Question: at which strain along the line at right angles to a shortest lattice vector under uniaxial stress does the band gap of In2SeS (single layer) reach 1.768 eV, within 0.010 eV? The answer is obtained from PBEsol calculations in the unnamed plane-wave code. Calculations are available only at 0, +1, +2 and +4 %.

The search begins at +1 % with a result of 1.693 eV. This is too low. The direction of the dependence is not yet known, so a second run is made at +4 %. It gives 1.464 eV.

A straight line through the last two results puts the target near 0.0 %. At 0 %, the nearest setting available, the value is 1.762 eV. This meets the target within the tolerance. No further runs were made.